For LuYO3 (R32), the share of O replaced by S is sought at which its density comes to 5.007 g/cm³, within 0.070 g/cm³, by means of r2SCAN calculations performed with VASP. Calculations are available only at 0, 16.7, 50, 83.3 and 100 %, so the answer can be given only in terms of these settings.

At 83.3 %, the initial run produces 5.220 g/cm³. The value lies above the target, but one run alone cannot show which way to go, and a second run at 50 % therefore follows. It gives 5.594 g/cm³. Turning back, since the last step went the wrong way, the next run at 100 % gives 4.865 g/cm³. Since the target of 5.007 g/cm³ falls between the results at 83.3 % and 100 %, two adjacent settings, and neither is within the tolerance, the search concludes without a match. The nearer of the two is 100 %, which gave 4.865 g/cm³, and a linear interpolation suggests that the target would be reached near 93 %.